**Which biaxial strain in the (0001) plane brings In2AsP (P3m1) to the wanted mean nearest-neighbour distance?**

We calculate the mean nearest-neighbour distance of In2AsP (P3m1) with PET-OMat-S in UPET at several values of the biaxial strain in the (0001) plane, and stop when it reaches 2.610 Å within 0.001 Å. We restrict the search to -1, 0, +1 and +2 %, since the setup allows runs at these settings only.

We begin with a run at -1 %, which gives 2.600 Å.

The current value is too low, and stretching a crystal usually moves its atoms apart. The next run therefore uses 0 % and returns 2.610 Å.

This falls within the tolerance, which completes the search in two runs.